Finding the strain along [1-100] under uniaxial stress that gives Sc4CdPb (P-6m2) the volume per atom we want

At which strain along [1-100] under uniaxial stress does Sc4CdPb (P-6m2) reach a volume per atom of 22.47 Å³, within 0.01 Å³? I worked this out with PBEsol calculations in GPAW 26.7.0. Runs are possible at 0, +1, +2 and +3 % and at no setting in between.

Starting at +3 %, the calculation gave 22.54 Å³.
With the current value too high, and given that stretching a crystal usually gives it more volume, the sensible next step was +1 %. It produced 22.39 Å³.
Going by a straight line through the last two points, about +2.1 % should hit the target. The nearest setting, +2 %, gave 22.47 Å³.
Since that falls inside the tolerance, no further runs were needed. In total it took three runs.